### Finding the share of Ga replaced by B for a target lattice parameter c in ScAlGa2N4 (P3m1)

We look for the share of Ga replaced by B at which ScAlGa2N4 (P3m1) has a lattice parameter c of 10.3117 Å. A deviation of up to 0.0400 Å is accepted. The calculations use PBEsol in the unnamed plane-wave code. The available settings are limited to 0, 16.7, 66.7, 83.3 and 100 %.

The search starts at 0 %. The result is 10.4472 Å.

With the starting setting at the edge of what is available and its result above the target, the search can only proceed in one direction. It moves to 66.7 %, where the calculation returns 9.9311 Å.

By a linear estimate, the target lies at about 18 %. We take the nearest available setting, 16.7 %. The result is 10.2879 Å.

That meets the target of 10.3117 Å. No further runs are needed.